The minimum direct gap of crystals of space group R-3m that contain oxygen and the choice of a crystal

Here the search runs over 10 crystals of space group R-3m that contain oxygen. The aim is a minimum direct gap of 0.674 eV, within 0.100 eV, and each candidate is calculated separately with PBE in CP2K 2026.2. Earlier calculations give the formation energy of every candidate. These values are collected in the following table.

| candidate | formation energy (eV/atom) |
|---|---|
| Ca2TeO | -1.963 |
| RhAgO2 | -0.532 |
| Rb2Al2SO3 | -2.202 |
| Zr3HfO8 | -3.411 |
| LiBiO2 | -1.284 |
| Zr2HfTi2O10 | -3.140 |
| KLi6BiO6 | -1.675 |
| MgO2 | -1.612 |
| LiRhO2 | -1.220 |
| LuTaO4 | -3.129 |

Among crystals of space group R-3m that contain oxygen, a higher formation energy has mostly gone together with a smaller minimum direct gap in earlier results, and the search makes use of this. Starting with LiRhO2, we find a minimum direct gap of 1.308 eV. Too high. Following the rule of thumb, we choose RhAgO2, whose formation energy of -0.532 eV/atom is higher, and find 0.617 eV. With this, the crystal that matches the target of 0.674 eV has been found.